At what biaxial strain in the (0001) plane does the static permittivity of SnS2 (CdI2 type) reach 14.8, to within 0.1? This is answered with a series of PBE+D3(BJ) calculations in VASP. Only the settings -3.6, -2.4, -1.2 and 0 % are available for runs in this workflow.

The first run, at 0 %, gives 15.4. The first run used a setting at the end of the available range, and its result was too high. Only settings on one side therefore remain, and the next to try is -2.4 %, which gives 14.3. A straight line through the last two runs reaches the target at about -1.3 %. The nearest available setting is -1.2 %, which gives 14.8. With this value inside the tolerance, the workflow finishes.

The following table records each of the runs in turn, from first to last.

| strain (%) | static relative permittivity |
|---|---|
| 0 | 15.4 |
| -2.4 | 14.3 |
| -1.2 | 14.8 |